Among 11 crystals of space group P3m1, we seek one with a minimum direct gap of 0.311 eV, allowing a deviation of 0.040 eV. Each candidate is calculated separately with LDA, using GPAW 26.7.0. The crystal structures used here had already been relaxed with PBEsol before these calculations were run.

For every candidate, the mean atomic mass is known in advance and is listed in the following table.

```
candidate    mean atomic mass (u)
MgZn5O6                      37.3
ZnBeHgTe3                   109.6
MgZnCdO3                     41.7
Zn6Cd2Se3S5                  63.4
YAl2InN4                     39.2
Al5GaAs6                     54.5
MgCd5SeS5                    68.8
Pb3TeSeS                    143.4
Mg3Zn5O8                     33.0
AlB2SbP2                     38.7
AlGa2As2P                    57.9
```

For crystals of space group P3m1, earlier results show that the mean atomic mass and the minimum direct gap mostly move in opposite directions, with a higher mean atomic mass usually meaning a smaller minimum direct gap. This pattern guided which candidates were tried.

Calculating MgZn5O6 first yields a minimum direct gap of 0.976 eV. Since the value lies above the target, the search moves to a higher mean atomic mass and takes MgCd5SeS5 (68.8 u), which yields 0.794 eV. Being above the target, this calls for a higher mean atomic mass. The next candidate is therefore ZnBeHgTe3, whose mean atomic mass of 109.6 u leads to 0.409 eV. That result is too high, so the next candidate is a crystal with a higher mean atomic mass: Pb3TeSeS, whose mean atomic mass is 143.4 u. It gives 0.299 eV. With 0.299 eV, Pb3TeSeS meets the target of 0.311 eV after four runs.